**Search over pressure for a prescribed lattice parameter c in Zr3GaMo3Sn (R3)**

The aim is to find the pressure at which the lattice parameter c of Zr3GaMo3Sn (R3) equals 8.852 Å to within 0.009 Å. Calculations were performed with PBEsol in CP2K. Calculations are available only at 0, 3, 6, 9 and 12 GPa.

A first run was made at 0 GPa. It gives 9.006 Å. Because pressure usually shortens the lattice parameters and the present value is too high, setting 6 GPa was taken next. It gave 8.917 Å. Drawing a straight line through the last two points places the target at about 10.4 GPa. The run at 9 GPa, the nearest available setting, gives 8.871 Å. The last step went in the right direction but not far enough, so the next run was made further on, at 12 GPa. It gives 8.828 Å. The search ends without a setting within the tolerance. The target of 8.852 Å falls between the results at 9 GPa and 12 GPa, which are neighbours. Of these, 9 GPa comes closest with 8.871 Å. A linear estimate puts the target at about 10.3 GPa.